At which thickness of a film with (010) faces does the mean nearest-neighbour distance of ZrSi (Pnma) come to 2.5595 Å, within 0.0007 Å? I answered this with PET-OMat-S calculations in UPET 0.3.1. The settings are limited to 3.8, 5.7, 7.6 and 9.5 Å, so any run has to use one of them.

I began with a run at 5.7 Å and got 2.5622 Å. The result lies above the target, but one run says nothing about the direction, so I added a run at 7.6 Å. That gave 2.5683 Å. The last step went the wrong way, so I tried 3.8 Å, on the other side. It gave 2.5595 Å. Since this lies within the tolerance, no further runs were needed. The search took three runs in total.